We run the unnamed code with PBEsol at several values of the share of Na replaced by Ag until the volume per atom of NaInS2 (R-3m) lies within 0.08 Å³ of 20.69 Å³. The setup permits runs at 0, 33.3, 66.7 and 100 %. No intermediate or further settings enter the calculation.

At 66.7 %, the first calculation yields 19.62 Å³.

The result falls short of the target. We test 100 % to learn which way the value moves and get 19.16 Å³.

The direction is wrong. We switch to the other side with a run at 33.3 %, which yields 20.10 Å³.

Not far enough yet. The next run goes on to 0 % and returns 20.73 Å³.

This is close enough to the target of 20.69 Å³, and the protocol ends after four runs.

Between the runs, linear interpolation puts the exact value of 20.69 Å³ near 2.1 %.